## Finding a crystal with a chosen work function among films that contain silicon

The task is to find, among 11 films that contain silicon, a crystal with a work function of 3.66 eV, to within 0.07 eV. Each candidate is calculated separately with PBEsol in VASP 6.6.1.

The mean nearest-neighbour distance of each candidate has been calculated before. These results are collected below.

```
candidate       crystal structure    film  mean nearest-neighbour distance (Å)
WSi2(110)                  I4/mmm  11.3 Å                                2.536
CoRuSi2(001)                 P2_1   9.1 Å                                2.325
HfSi(100)                    Pnma   3.4 Å                                2.525
CaPd2Si2(100)              I4/mmm   8.3 Å                                2.518
PdSi(100)                    Pnma   5.5 Å                                2.393
ZrSi2(110)                   Cmcm  14.3 Å                                2.531
MoSi2(0001)                P6_222   4.4 Å                                2.498
V2SiC(11-20)                 R-3m   4.3 Å                                2.058
Y2AlSi2(100)                 Immm   6.1 Å                                2.666
Y2AlSi2Sn(010)               C2/m   8.3 Å                                2.723
Pt2Si(10-10)                P-62m   5.6 Å                                2.380
```

For films that contain silicon, earlier results suggest a pattern. Where the mean nearest-neighbour distance is larger, the work function is mostly smaller. We let this guide the search. We begin with Pt2Si(10-10). Its work function comes out as 5.23 eV. We are above the target, so the next crystal should have a larger mean nearest-neighbour distance. Y2AlSi2(100) fits, with 2.666 Å, and gives 3.65 eV. That value is near enough to the target, and we stop here with this crystal.